Band gap of WMoSe2S2 (single layer) as a function of biaxial strain in its plane

The goal is a band gap of 1.593 eV for WMoSe2S2 (single layer), within 0.020 eV. The setting varied is the biaxial strain in its plane. Calculations use GFN1-xTB in tblite 0.8.0. Only the settings 0, +0.75, +1.5 and +2.25 % are available for runs.

A first calculation is made at 0 %. It returns 1.698 eV.

With +1.5 %, the second run gives 1.445 eV. It is chosen because the first run, made at the end of the range, gave a value that is too high. Only one side of the range was left to search.

A straight line through the last two runs reaches the target at about +0.62 %. The nearest available setting is +0.75 %. The run at +0.75 % gives 1.589 eV.

This meets the tolerance. The workflow ends the search.

Each run of the workflow has one row in the table below. The rows keep the order of the runs.

```
strain (%)  band gap (eV)
0                   1.698
1.5                 1.445
0.75                1.589
```